# Search among crystals that contain nitrogen for a target effective hole mass

Among 10 crystals that contain nitrogen, one with an effective hole mass of 0.29 mₑ, within 0.02 mₑ, is sought. The effective hole mass is calculated for one candidate after another with optB88-vdW in VASP. The minimum direct gap of each candidate is known from earlier calculations and is listed below.

| candidate | structure | minimum direct gap (eV) |
|---|---|---|
| YScAlN3 | P3m1 | 1.6 |
| GaN | wurtzite | 1.8 |
| InBN2 | R3m | 0.8 |
| InBN2 | P-4m2 | 0.7 |
| GaBAsN | Amm2 | 1.4 |
| InBAsN | Amm2 | 0.7 |
| LiPN2 | I-42d | 4.8 |
| YScGaN3 | P3m1 | 1.9 |
| ScInN2 | R-3m | 2.4 |
| YGaN2 | R-3m | 1.8 |

It is known from earlier results for crystals that contain nitrogen that the effective hole mass is mostly larger when the minimum direct gap is larger. The search is directed accordingly. YGaN2 is calculated first and yields 0.68 mₑ. As the value is too high, InBN2 (P-4m2) is calculated next, its minimum direct gap being smaller at 0.7 eV. The result is 0.29 mₑ. This crystal matches the target of 0.29 mₑ, and the search is stopped.